The biaxial strain in the (001) plane at which CePd2Si2 (I4/mmm) reaches the wanted density of states at the Fermi level

To find the biaxial strain in the (001) plane at which CePd2Si2 (I4/mmm) has a density of states at the Fermi level of 1.07 states/eV per atom (within 0.01 states/eV per atom), I did a series of PBEsol runs with VASP. Bear in mind that the only settings available for runs are -2.4, -1.6, -0.8 and 0 %.

To begin with I did a run at 0 % and got 1.03 states/eV per atom. The first run used a setting at one end of the range, and its result was too low. That leaves only the settings on one side, so I tried -0.8 % next, which gave 1.07 states/eV per atom. That falls within the tolerance, so no further runs were needed.